Calculations with PBEsol in VASP are used to find the biaxial strain in the (001) plane at which KTaO3 (cubic perovskite) has an electronic permittivity of 5.516. A deviation of up to 0.005 is accepted. A run can be set up at -1.6, -0.8, 0, +0.8 and +1.6 %, but not at any other setting.

The first run, at 0 %, gives 5.552. The value lies above the target. Since the direction is not yet known, a second run follows at +0.8 %. It gives 5.583. Drawing a straight line through the last two results puts the target near −0.93 %. The next run is at −0.8 %, the nearest setting available, and gives 5.525. The change was in the right direction but too small. Continuing to −1.6 % gives 5.501. Both −1.6 % and −0.8 % fall outside the tolerance, although the target of 5.516 lies between their results. They are neighbours, so no setting remains between them. The nearest result is that of −0.8 %, 5.525. A straight line through the two results meets the target near −1.10 %.